To find the pressure that brings the mean nearest-neighbour distance of CuSbF4 (Cmmm) to 2.04 Å (within 0.01 Å), I ran a series of PET-MAD-S 1.6 calculations in UPET 0.3.1. My runs are limited to 0, 2, 4, 6 and 8 GPa, with nothing in between.

At 0 GPa the first calculation gives 2.16 Å. So far the value is too high. We know that pressure usually brings the atoms closer together, so the next setting I tried was 2 GPa. It gave 2.12 Å.

A linear estimate from the last two runs gives roughly 6.0 GPa, so the next run was at 6 GPa, the closest I can do, with 2.06 Å. A straight line through the last two runs reaches the target at about 7.3 GPa. The nearest setting I can use is 8 GPa, which gives 2.04 Å. That meets the target within the tolerance, after four runs.